The task is to find, among 8 crystals of space group P-4m2, a crystal with a minimum direct gap of 2.013 eV, within 0.080 eV. The minimum direct gap is computed for one candidate after another, using PBE in FLEUR MaX-R8.1. Before these calculations, all structures had been relaxed with LDA. The following table lists the mean atomic mass of each candidate, which is known beforehand.

| candidate | mean atomic mass (u) |
|---|---|
| ScNbO4 | 33.64 |
| LaTaO4 | 63.98 |
| ZrHf2TiO8 | 52.01 |
| ZnCdSe2 | 83.93 |
| YTaO4 | 55.64 |
| ZnCdTe2 | 108.25 |
| ZrHfSe4 | 97.60 |
| ScTaO4 | 48.32 |

Among crystals of space group P-4m2, a higher mean atomic mass mostly goes with a smaller minimum direct gap. This is known from earlier results. It helps us choose the next candidate.

Step 1: calculate ScTaO4. The result is 3.081 eV.

Too high. Next comes ZnCdSe2, with a higher mean atomic mass of 83.93 u. It yields 0.970 eV.

A linear estimate from the last two results suggests a mean atomic mass of about 66.34 u. Among those left, LaTaO4 is nearest, at 63.98 u. Its result is 2.513 eV.

Step one is to fix the range. By the search rule and the results so far, the mean atomic mass of the wanted crystal lies between 63.98 u and 83.93 u. Step two is to compare the untried candidates with this range. No candidate falls within it. The closest result stays with LaTaO4, at 2.513 eV.